For Cd2TeSe (P3m1), the minimum optical phonon frequency is to be brought to 25.7 cm⁻¹, within 0.1 cm⁻¹, by choosing the biaxial strain in the (0001) plane. Calculations with PBE+D3 in CP2K 2026.2 at different settings settle the question. Calculations are available only at -1.6, -0.8, 0, +0.8 and +1.6 %, so the answer has to be chosen from among these settings.

Starting at 0 %, the result is 24.7 cm⁻¹. This is too low, and with a single run it is not clear which way to go, so a second run is made at −1.6 %. It gives 16.9 cm⁻¹. That step went the wrong way, so the next run is at +0.8 %, in the opposite direction, and gives 25.4 cm⁻¹. Since the last step helped without reaching the target, we continue in the same direction to +1.6 %. The result is 25.7 cm⁻¹. With this result inside the tolerance, the search is finished.